For KNaTe (Pnma), which thickness of a film with (001) faces brings the band gap to 2.54 eV, within 0.01 eV? Each trial is an HSE06@PBE calculation in GPAW. Before these calculations, the structures had been relaxed with r2SCAN. The available settings are 4.6, 9.2, 13.9 and 18.5 Å. There are no runs at any other setting.

We start at 9.2 Å. That gives 2.51 eV.

13.9 Å next, since the result is too low and a single run shows no direction. It gives 2.54 eV.

That is close enough to 2.54 eV, within the tolerance, so the search ends after two runs.